From a set of 9 crystals that contain arsenic, a crystal with a density of states near the Fermi level of 0.377 states/eV per atom, allowing a deviation of 0.010 states/eV per atom, is to be found. Each candidate is calculated individually in VASP at the TPSS level. These calculations were performed on structures that had already been relaxed at the r2SCAN level. The following table gives the known mean atomic mass of every candidate.

| candidate | structure | mean atomic mass (u) |
|---|---|---|
| ScAl2InAs4 | P4/mmm | 64.2 |
| CaPd2As2 | I4/mmm | 80.6 |
| NbWAs2P2 | Cm | 81.4 |
| Nb2GeAs | P6_3/mmc | 83.3 |
| LuAl2InAs4 | P4/mmm | 80.4 |
| InAs | rock salt | 94.9 |
| CoPtAsP | Pmm2 | 90.0 |
| Ta2Nb3As5 | C2/m | 101.5 |
| CoIrAsP | Pmm2 | 89.3 |

For crystals that contain arsenic, it is known from earlier results that a higher mean atomic mass is mostly accompanied by a higher density of states near the Fermi level. This trend is used to select the next candidate.

The search starts with LuAl2InAs4, which gives 0.311 states/eV per atom.

A higher mean atomic mass is sought in the next candidate because the last result lies below the target. This leads to Nb2GeAs, with 83.3 u, which gives 0.553 states/eV per atom.

Drawing a straight line through the last two points, the target should sit near a mean atomic mass of 81.2 u. NbWAs2P2 is nearest among those left, with 81.4 u, and comes out at 0.464 states/eV per atom.

The last result exceeds the target. A candidate with a lower mean atomic mass is therefore calculated: CaPd2As2 (80.6 u), which yields 0.374 states/eV per atom.

The search ends here, since this crystal reaches the target of 0.377 states/eV per atom within the tolerance after four runs.